Which of 10 crystals of space group P-4m2 has a density of 3.59 g/cm³, within 0.10 g/cm³? The density is calculated with WC in GPAW, one candidate at a time.

Known mean atomic masses of the candidates:

\begin{tabular}{lr}
\hline
candidate & mean atomic mass (u) \\
\hline
GaAlAs2 & 61.6 \\
AlGa3P4 & 45.0 \\
InAgSe2 & 95.2 \\
Cd2SeS & 84.0 \\
Hg2SeS & 128.1 \\
AlGaBi2 & 128.7 \\
Zn2SeS & 60.4 \\
Ga2AsP & 61.3 \\
AlInAs2 & 72.9 \\
Al2AsP & 40.0 \\
\hline
\end{tabular}

The choice is guided by a trend seen in earlier results for crystals of space group P-4m2: where the mean atomic mass is higher, the density is mostly higher.

First, InAgSe2 is calculated, with a density of 5.80 g/cm³. A candidate with a lower mean atomic mass should bring the value down. The next one is AlGa3P4, whose mean atomic mass is 45.0 u, and it gives 3.63 g/cm³. This matches the target of 3.59 g/cm³ within the tolerance. The crystal sought has been found.